**Screening of crystals that contain caesium for a target band gap**

This record covers a search among 14 crystals that contain caesium for a band gap of 2.518 eV within 0.100 eV. The band gap of each candidate was calculated individually, using HSE06@PBE in GPAW. The geometries used were taken from prior relaxations with PBEsol. Known values of the mean atomic mass for the candidates are tabulated below.

<table>
<tr><th>candidate</th><th>mean atomic mass (u)</th></tr>
<tr><td>Cs3TaNb2O9 (Cmmm)</td><td>60.63</td></tr>
<tr><td>CsRbAgSbCl6 (F-43m)</td><td>66.07</td></tr>
<tr><td>CsK3H4 (Pm-3m)</td><td>31.78</td></tr>
<tr><td>CsKSnCl6 (F-43m)</td><td>55.94</td></tr>
<tr><td>CsLi3F4 (Pm-3m)</td><td>28.72</td></tr>
<tr><td>CsO (Immm)</td><td>74.45</td></tr>
<tr><td>CsRbO (half-Heusler)</td><td>78.13</td></tr>
<tr><td>Cs2PtCl6 (Fm-3m)</td><td>74.84</td></tr>
<tr><td>CsCSN (Pbcm)</td><td>47.75</td></tr>
<tr><td>Cs2HgSe (Pm-3m)</td><td>136.35</td></tr>
<tr><td>CsSeCN (Pnma)</td><td>59.47</td></tr>
<tr><td>CsLuCl4 (R-3m)</td><td>74.95</td></tr>
<tr><td>Cs3Bi2Br9 (P-3m1)</td><td>109.70</td></tr>
<tr><td>CsLaS2 (R-3m)</td><td>83.98</td></tr>
</table>

For crystals that contain caesium, earlier results indicated that the band gap was mostly smaller where the mean atomic mass was higher. The search made use of this.

CsLaS2 was calculated first. Its band gap came out at 3.315 eV.

The value was above the target. Cs3Bi2Br9 followed, with a higher mean atomic mass of 109.70 u, and yielded 3.112 eV.

Since the value exceeded the target, Cs2HgSe was chosen for its higher mean atomic mass of 136.35 u. The result was 0.953 eV.

The search was closed after three runs with no crystal found. The guiding rule and the results placed the required mean atomic mass between 109.70 u and 136.35 u. No remaining candidate had a mean atomic mass in that interval. The nearest value recorded was 3.112 eV, for Cs3Bi2Br9.